We searched 16 crystals of space group Cm that contain tin for one with a bulk modulus of 51.2 GPa, to within 5.0 GPa. Candidates were calculated one after the other with PBEsol in the unnamed code.

From earlier calculations, the mean nearest-neighbour distance of each candidate is known. We list these values here.

| candidate | mean nearest-neighbour distance (Å) |
|---|---|
| ZnSnTe2 | 2.800 |
| Cu2HgSnTeSeS2 | 2.397 |
| Sc2SiSnO7 | 1.820 |
| Si7Ge4Sn | 2.386 |
| Si4GeSn2C5 | 1.963 |
| CdCu2SnSe3S | 2.372 |
| CaCu2SnSe3S | 2.403 |
| CdCu2SnSeS3 | 2.344 |
| Si3Ge2Sn | 2.413 |
| Si3SnC2 | 1.855 |
| Si9GeSn2 | 2.392 |
| In3Sn | 2.857 |
| SiGe6Sn4C | 2.307 |
| SiGeSnN4 | 1.903 |
| Ba4CdSnAs4 | 2.905 |
| Ga3Sn | 2.547 |

Earlier results for crystals of space group Cm that contain tin show that those with a larger mean nearest-neighbour distance mostly have a lower bulk modulus. We use this to guide the choice of candidates.

A first calculation for SiGeSnN4 gives 228.0 GPa.

This is above the target, so we turned to Ba4CdSnAs4, whose mean nearest-neighbour distance of 2.905 Å is larger. Its result is 33.8 GPa.

The linear estimate based on the last two results is a mean nearest-neighbour distance of about 2.815 Å. We therefore calculated ZnSnTe2, whose mean nearest-neighbour distance of 2.800 Å is the closest among those left, and obtained 45.6 GPa.

The result falls short of the target, which points to a crystal with a smaller mean nearest-neighbour distance. For Ga3Sn, with 2.547 Å, the value is 52.8 GPa.

This crystal therefore meets the requirement, and no further candidates need to be calculated.